## Screening crystals with the spinel structure by bulk modulus

The task is to find, among 15 crystals with the spinel structure, a crystal with a bulk modulus of 136.73 GPa, to within 4.00 GPa. Each candidate is calculated separately with PET-OMat-S in UPET 0.3.1. For every candidate, the mean nearest-neighbour distance is already known from earlier calculations. Here they are.

| candidate | mean nearest-neighbour distance (Å) |
|---|---|
| In2NiO4 | 2.10 |
| ZnCr2Te4 | 2.70 |
| Rb2WO4 | 2.14 |
| K2WO4 | 2.09 |
| Al2CdSe4 | 2.60 |
| HfFe2O4 | 2.03 |
| In2FeS4 | 2.43 |
| In2CdSe4 | 2.73 |
| Mg2TiO4 | 1.93 |
| MgAl2O4 | 1.94 |
| SiSn2O4 | 1.92 |
| Co2NiTe4 | 2.49 |
| Cr2CdSe4 | 2.57 |
| Cr2CdS4 | 2.44 |
| In2CdS4 | 2.60 |

For crystals with the spinel structure, earlier results suggest a pattern. Where the mean nearest-neighbour distance is larger, the bulk modulus is mostly lower. We let this guide the search. We start the search with Cr2CdS4 and obtain 77.38 GPa. Too low. To bring the value up, we move to a smaller mean nearest-neighbour distance. The next candidate is HfFe2O4 with 2.03 Å, and it gives 138.49 GPa. The result lies within the tolerance, so we have found the crystal we wanted after two runs.